# Determination of the biaxial strain in the (001) plane required for a target mean nearest-neighbour distance in PdRuSi2 (P2_1/m)

The biaxial strain in the (001) plane at which the mean nearest-neighbour distance of PdRuSi2 (P2_1/m) reaches 2.4405 Å, within 0.0009 Å, was determined from PBE calculations performed with VASP. The search is limited to the values -1, 0, +1 and +2 %, at which calculations can be performed.

The search was started at 0 %, where 2.4359 Å was found.

The value obtained so far was too low. Since stretching a crystal usually moves its atoms apart, the search moved to +1 %, which gave 2.4407 Å.

The target of 2.4405 Å is thus met within the tolerance, and the search was concluded after two runs.